Here the aim is to adjust the pressure until the lattice parameter a of TiNb3N4 (Pm-3m) comes within 0.0040 Å of 4.3219 Å. Each run is a calculation with PBEsol in VASP 6.6.1. It should be kept in mind that runs are possible at 0, 5, 10, 15 and 20 GPa and at no other settings.

To begin with, we try 20 GPa, and the result is 4.2634 Å.

Our result is too low, and we use what is known to decide the next step. As pressure usually shortens the lattice parameters, the appropriate setting is 10 GPa. With it we obtain 4.3001 Å.

A linear estimate from the last two runs places the target near 4.1 GPa. The closest setting we can use is 5 GPa, and there the result is 4.3204 Å.

The result meets the target of 4.3219 Å within the tolerance, and no further runs are needed.